The aim is to find the pressure that gives MgZn2O3 (P3m1) a density of 4.743 g/cm³, to within 0.010 g/cm³. Runs with PBE in Quantum ESPRESSO settle the question. Runs are available only at the following settings: 0, 2, 4 and 6 GPa.

A first run at 0 GPa yields 4.569 g/cm³. Going to 2 GPa is the natural next step, because the value is too low and pressure raises the density. The run at 2 GPa gives 4.639 g/cm³. The last step went the right way but not far enough, so the next run goes further, to 4 GPa. It gives 4.706 g/cm³. Drawing a straight line through the last two results puts the target near 5.1 GPa. The closest setting on offer is 6 GPa, and it gives 4.770 g/cm³. Between 4 GPa and 6 GPa there is no available setting, and neither of them comes within the tolerance of the target. The target, 4.743 g/cm³, still lies between their two results. The closer of the pair is 6 GPa, at 4.770 g/cm³, and a straight-line estimate places the target at about 5.2 GPa.

The table below lists all of these runs in the order in which they were made.

| pressure (GPa) | density (g/cm³) |
|---|---|
| 0 | 4.569 |
| 2 | 4.639 |
| 4 | 4.706 |
| 6 | 4.770 |